This search looks for the thickness of a film with (10-10) faces that brings the mean nearest-neighbour distance of CuSn (NiAs type) to 2.5340 Å (tolerance 0.0010 Å). Calculations use LDA in Quantum ESPRESSO 7.5. The available settings are limited to 3.5, 7.1, 10.6 and 14.1 Å, and the answer must be sought among these.

At 7.1 Å the first run comes out at 2.5068 Å.

That falls short, but one run isn't enough to pick a direction. At 10.6 Å we get 2.5343 Å.

This falls within the tolerance of the target, and the search ends after two runs.